The aim is to find, among 9 crystals that contain sulfur, a crystal whose minimum direct gap is within 0.10 eV of 2.67 eV. Each candidate is calculated in turn with rVV10 in Quantum ESPRESSO 7.5.

The mean nearest-neighbour distance of each candidate, known from earlier calculations, is listed below.

| candidate | mean nearest-neighbour distance (Å) |
|---|---|
| MgS (P6_3mc) | 2.4609 |
| GaAsP2S6 (R3) | 2.2201 |
| ZnS (P6_3mc) | 2.3634 |
| WS2 (R3m) | 2.4402 |
| Ge2SeS (Pmn2_1) | 2.5417 |
| PbS (rock salt) | 3.0030 |
| H5C4SNO4 (P-1) | 1.2203 |
| WMoTe3S (P3m1) | 2.6710 |
| Mo2Se3S (P-3m1) | 2.5257 |

Since earlier results for crystals that contain sulfur show that a larger mean nearest-neighbour distance mostly goes with a smaller minimum direct gap, the choice follows this trend. First, MgS is calculated, giving 3.26 eV. Since the result is too high, we turn to a larger mean nearest-neighbour distance and take WMoTe3S (2.6710 Å). It gives 0.63 eV. The straight line through the last two results reaches the target near a mean nearest-neighbour distance of 2.5080 Å. The nearest candidate left is Mo2Se3S (2.5257 Å), with 1.28 eV. The search ended with no match. The guiding rule and the results so far place the mean nearest-neighbour distance of the wanted crystal between 2.4609 Å and 2.5257 Å. No untried candidate lies in this interval. Closest result: MgS, with 3.26 eV.